Out of 13 crystals of space group C2/m, the aim was to find one with a maximum atomic orbital moment of 0.069 μB, allowing 0.003 μB. Candidates were calculated one after another with PBEsol+SOC in VASP. The structures used here had first been relaxed with a different method, PBEsol.

Each candidate's maximum atomic spin moment had been calculated earlier. The values were as follows.

| candidate | max. spin moment of an atom (μB) |
|---|---|
| GdGaO3 | 6.7 |
| MgVS2 | 2.3 |
| Fe3Ni | 2.5 |
| Co4Ni | 1.6 |
| MgVO2 | 2.2 |
| InCo2 | 1.6 |
| CoRu5Sn6 | 1.1 |
| Mg2CuHg3O6 | 0.6 |
| Al2NiS4 | 1.0 |
| FeCo3Si2 | 2.4 |
| MgVSe2 | 2.4 |
| Nb2Co7 | 0.9 |
| Cr2CoSe4 | 2.9 |

For crystals of space group C2/m, earlier results indicated that a larger maximum atomic spin moment mostly went with a smaller maximum atomic orbital moment. We used this to choose among the candidates. A first run was made for Fe3Ni, giving 0.049 μB. The last value fell short of the target, so Co4Ni, with its smaller maximum atomic spin moment of 1.6 μB, was calculated next, giving 0.069 μB. The result was within the tolerance of the target, which identified this crystal as the one sought.